We want the thickness of a hydrogen-capped film with (111) faces at which Si (diamond) has a minimum direct gap of 2.09 eV, within 0.02 eV. The calculations for this are done with r2SCAN in GPAW. The crystal structures themselves come from an earlier relaxation with PBEsol, a separate method. For this question, the runs are limited to 6.3, 9.4, 12.6 and 15.7 Å. Other settings cannot be computed here.

For a start, we try 6.3 Å, which gives 2.36 eV. Here is what we know so far: the first run used the end of the range, and its value is too high. The remaining settings all lie on one side of it. Trying 9.4 Å next, we get 2.17 eV.

We moved in the right direction, but not far enough yet. The next run is at 12.6 Å, and it gives 2.08 eV. This falls within the tolerance, so the search is finished.

For an overview, the following table collects all the runs in the order they were carried out.

```
thickness (Å)  minimum direct gap (eV)
6.3                               2.36
9.4                               2.17
12.6                              2.08
```